## Searching crystals that contain oxygen for a target elastic constant C12

Using SevenNet-0 in SevenNet, we calculate the elastic constant C12 of 10 crystals that contain oxygen one after another until one reaches 81.41 GPa within 3.00 GPa.

We collect the volume per atom of the candidates, taken from earlier calculations, in the following table.

| candidate | structure | volume per atom (Å³) |
|---|---|---|
| SrCaCr2O4 | I4/mmm | 13.7 |
| NaLaHf2O6 | P4/mmm | 13.9 |
| Cu5Pb2O6 | P-31m | 13.9 |
| Ti2FeNiO6 | R3 | 10.6 |
| Sr2ScBiO6 | P4/mmm | 14.7 |
| LiSnO3 | P4mm | 13.7 |
| LaYNi2O6 | P4/mmm | 11.1 |
| GaAgSn2O6 | R3 | 12.3 |
| KLiTa2O6 | R3 | 12.8 |
| MgZn2GeO4 | P-42m | 13.5 |

In earlier results for crystals that contain oxygen, the elastic constant C12 is mostly lower where the volume per atom is larger. This guides which candidate we examine next. A first calculation for Sr2ScBiO6 gives 54.83 GPa. The value falls short of the target, and we choose MgZn2GeO4, whose volume per atom is smaller at 13.5 Å³. It gives 93.02 GPa. To bring the value down, we select NaLaHf2O6, whose volume per atom of 13.9 Å³ is larger, and obtain 75.20 GPa. Since the result is too low, the next candidate has a smaller volume per atom. For SrCaCr2O4 (13.7 Å³), we obtain 82.20 GPa. The result identifies this crystal as the one sought.